Which of 13 crystals of space group Pbam has a volume per atom of 10.99 Å³, within 0.40 Å³, is examined here with PBE in VASP, the volume per atom being calculated for one candidate at a time.

Known values of the mean atomic mass for the candidates are collected in the following table.

\begin{tabular}{lr}
\hline
candidate & mean atomic mass (u) \\
\hline
ErCoB4 & 44.9 \\
Li4V2Ga & 28.5 \\
Nd2NiB10 & 35.0 \\
DyVC4 & 43.6 \\
Dy4Fe7P2 & 84.8 \\
Ti3Co2Rh3 & 71.3 \\
Ti3Rh5 & 82.3 \\
Co2Rh3Sn2P & 86.9 \\
Sc4Fe7P2 & 48.7 \\
Cd2SiO4 & 45.3 \\
La2InFeNi & 101.4 \\
Ga3Pd5 & 92.7 \\
PrCrB4 & 39.4 \\
\hline
\end{tabular}

Earlier results for crystals of space group Pbam show that those with a higher mean atomic mass mostly have a larger volume per atom. This trend was used to guide the choice of candidates.

1. The search is begun with Ga3Pd5, giving 15.04 Å³.
2. To lower the result, a crystal with a lower mean atomic mass is selected: Ti3Co2Rh3 (71.3 u). Its calculation yields 13.72 Å³.
3. This result is too high, so a crystal with a lower mean atomic mass is taken next: Sc4Fe7P2, with a mean atomic mass of 48.7 u. It gives 14.14 Å³.
4. For Sc4Fe7P2, the result departs from the target rather than approaching it, which shows that the mean atomic mass does not fully determine the outcome. The search proceeds. To lower the result, a crystal with a lower mean atomic mass is selected: Nd2NiB10 (35.0 u). Its calculation yields 10.19 Å³.
5. From a straight line through the last two points, the target is expected near a mean atomic mass of 37.8 u. Among those remaining, PrCrB4 (39.4 u) is nearest, and its calculation gives 10.59 Å³.

This crystal is therefore the one that was sought, and the search was concluded after five runs.